The question was at which share of Ga replaced by Al the volume per atom of GaP (zinc blende) came to 20.08 Å³, within 0.01 Å³. This was answered by PBEsol+D3(BJ) calculations in SIESTA 5.4.2. Only the settings 0, 25, 50, 75 and 100 % were available for runs.

A first calculation at 50 % gave 20.05 Å³. Too low. With only one point the direction was not known, so a second run followed at 75 %, giving 20.12 Å³. Between the neighbouring settings 50 % and 75 % the result crossed the target, 20.08 Å³, but neither run landed within the tolerance. Best result: 50 %, giving 20.05 Å³. A straight-line estimate placed the target near 61 %.